Screening crystals of space group R3m for a target band gap

The search covers 10 crystals of space group R3m, and ends when a candidate with a band gap of 1.485 eV, within 0.030 eV, is found. Each PBE+rVV10L calculation is done in VASP. Before these calculations, the structures had been relaxed using PBE+D3(BJ).

Known values of mean atomic mass for the candidates are as follows.

\begin{tabular}{lr}
\hline
candidate & mean atomic mass (u) \\
\hline
Ga2TeSe & 87 \\
In2SeS & 85 \\
LiYI2F2 & 65 \\
WSeS & 98 \\
YAgI2F2 & 81 \\
MoTeSe & 101 \\
InS & 73 \\
TaAsBr & 112 \\
InTe & 121 \\
InSe & 97 \\
\hline
\end{tabular}

Among crystals of space group R3m, a higher mean atomic mass has mostly gone with a smaller band gap in earlier results. The search uses this to pick the next candidate.

First, TaAsBr is calculated: 0.000 eV. Too low, so LiYI2F2 is chosen next for its lower mean atomic mass of 65 u. Its result is 1.464 eV. With this result the crystal sought has been found, and the search ends.